# Search over biaxial strain in the (0001) plane for a chosen volume per atom in Si7Ge (R3m)

Runs with CHGNet 0.3.0 in the chgnet package are used to find the biaxial strain in the (0001) plane at which Si7Ge (R3m) has a volume per atom of 20.313 Å³, to within 0.050 Å³. Calculations are available only at the following settings: -2, -1, 0, +1 and +2 %.

A first calculation at 0 % gives 20.797 Å³. Because stretching a crystal usually gives it more volume, a value that is too high points the search towards -1 %, where the result is 20.529 Å³. A straight line through the last two runs reaches the target at about -1.8 %. The nearest available setting is -2 %, which gives 20.328 Å³. This is within the tolerance, and the search ends after three runs.